**Adjusting pressure to reach a chosen mean nearest-neighbour distance in LaGa2Ni (Cmmm)**

For LaGa2Ni (Cmmm), the mean nearest-neighbour distance depends on the pressure. Runs with PET-OMAD-S in UPET find the pressure that gives 2.5631 Å, within 0.0040 Å. Runs are possible only at 0, 3, 6 and 12 GPa.

Run 1 is at 0 GPa. It gives 2.6027 Å. Result so far: too high. From physics, pressure usually brings the atoms closer together. The search therefore continues with 6 GPa, which gives 2.5555 Å. The target falls between the runs at 0 GPa and 6 GPa. The run at 3 GPa lies between them. It gives 2.5770 Å. Between 3 GPa and 6 GPa there is no further setting. The target 2.5631 Å lies between their results. Neither is within the tolerance. We report 6 GPa as the closest, with 2.5555 Å. A straight line through the two results gives about 4.9 GPa.